## Searching crystals of four elements for a set band gap

The task was to find, among 11 crystals of four elements, one whose band gap was 3.81 eV within 0.20 eV. Candidates were calculated one at a time with PBE in SIESTA.

Values of formation energy for all candidates were already available from earlier calculations:

```json
[
  {"candidate": "Ba2LaTaO6 (Amm2)", "formation energy (eV/atom)": -3.09},
  {"candidate": "CdHg2Te2S (Imm2)", "formation energy (eV/atom)": -0.33},
  {"candidate": "Cd8Te6SeS (Pmm2)", "formation energy (eV/atom)": -0.45},
  {"candidate": "Sc8AlGaN10 (R-3m)", "formation energy (eV/atom)": -1.84},
  {"candidate": "CoNiSiGe (P2_1/m)", "formation energy (eV/atom)": -0.35},
  {"candidate": "LaAl2GaO6 (R3)", "formation energy (eV/atom)": -2.73},
  {"candidate": "BaSrHf2O6 (Imm2)", "formation energy (eV/atom)": -3.44},
  {"candidate": "MgZnAl4O8 (F-43m)", "formation energy (eV/atom)": -2.82},
  {"candidate": "HfTaNb4N6 (P3m1)", "formation energy (eV/atom)": -1.27},
  {"candidate": "Ti2Mo2CN3 (Pmm2)", "formation energy (eV/atom)": -1.02},
  {"candidate": "AlGa4As4N (R3m)", "formation energy (eV/atom)": -0.25}
]
```

Among crystals of four elements, earlier results had shown that the band gap was mostly smaller where the formation energy was higher. We used this to pick candidates.

1. First, Ti2Mo2CN3 was calculated and gave 0.00 eV.
2. This was too low, so the next candidate had a lower formation energy: Ba2LaTaO6, at -3.09 eV/atom. It gave 2.77 eV.
3. The value fell short of the target, so we moved to a lower formation energy and took BaSrHf2O6 (-3.44 eV/atom), which gave 3.78 eV.

With this result the crystal was identified, and the search was complete.